Among 11 crystals of two elements, the one sought has a density of states near the Fermi level of 0.448 states/eV per atom, allowing 0.020 states/eV per atom. Its density of states near the Fermi level is obtained candidate by candidate with PBE in Quantum ESPRESSO. All structures were first relaxed with r2SCAN.

Each candidate's mean atomic mass, known beforehand, is given in the following table.

| candidate | mean atomic mass (u) |
|---|---|
| NbAs (P6_3/mmc) | 84 |
| Al3Au (P6_3/mmc) | 69 |
| AlW (P3m1) | 105 |
| NbN (wurtzite) | 53 |
| NbN (P6_3/mmc) | 53 |
| TaAl (P3m1) | 104 |
| NbN (zinc blende) | 53 |
| Al3Ag (P6_3/mmc) | 47 |
| SrAl4 (I4/mmm) | 39 |
| Si5C3 (Cm) | 22 |
| NbP (P6_3/mmc) | 62 |

In earlier results for crystals of two elements, crystals whose mean atomic mass is higher mostly had a higher density of states near the Fermi level. The search follows this rule within the family.

SrAl4 comes first. Its density of states near the Fermi level is 0.244 states/eV per atom. With the result too low, NbP is chosen for its higher mean atomic mass of 62 u. It returns 0.722 states/eV per atom. The last two points, taken on a straight line, suggest a mean atomic mass of about 49 u. The best remaining match is Al3Ag, with 47 u, and its result is 0.435 states/eV per atom. That value meets the target of 0.448 states/eV per atom, so this crystal is the one looked for.